We looked for a crystal with a formation energy of −0.762 eV/atom, give or take 0.040 eV/atom, among 12 crystals with the Heusler structure. Candidates were calculated one by one with r2SCAN+SOC in the unnamed code.

Here is the volume per atom for each candidate, taken from earlier calculations.

```
candidate  volume per atom (Å³)
TiZnRh2                    13.8
TiZnPt2                    14.9
AgRu2W                     14.9
TiZnIr2                    14.1
Ta2CdMo                    17.7
TiRu2Si                    13.2
Ta2HgMo                    17.7
Ta2GaMo                    16.5
TiTaNb2                    17.7
ScRuGe2                    15.8
ScCd2Ru                    18.2
PtRu2W                     14.7
```

Since earlier results for crystals with the Heusler structure show a larger volume per atom mostly going with a higher formation energy, the search follows that pattern when choosing candidates. Starting with AgRu2W, we get 0.361 eV/atom. The result is above the target, so the next candidate should have a smaller volume per atom. TiRu2Si, with 13.2 Å³, comes out at −0.971 eV/atom. Drawing a straight line through the last two points, the target should sit near a volume per atom of 13.5 Å³. TiZnRh2 is nearest among those left, with 13.8 Å³, and comes out at −0.856 eV/atom. A linear estimate from the last two results points to a volume per atom of about 14.3 Å³. The closest remaining candidate is TiZnIr2, at 14.1 Å³, and it gives −0.779 eV/atom. So this is the crystal we were looking for.